Let me now determine at which share of Al replaced by In the density of states near the Fermi level of AlP (NiAs type) equals 0.174 states/eV per atom to within 0.008 states/eV per atom. I calculate it with r2SCAN, running VASP. Keep in mind that the only settings I am able to compute are 0, 12.5, 62.5, 75 and 100 %.

My first calculation is at 100 %. It gives 0.302 states/eV per atom.

My first run used a setting at one end of the range, and the value came out too high. That leaves settings on one side only, so I try 62.5 % next, which gives 0.221 states/eV per atom.

Right direction, too small a step. Moving on to 12.5 %, I find 0.179 states/eV per atom.

At 12.5 %, with 0.179 states/eV per atom, the target of 0.174 states/eV per atom is met after three runs.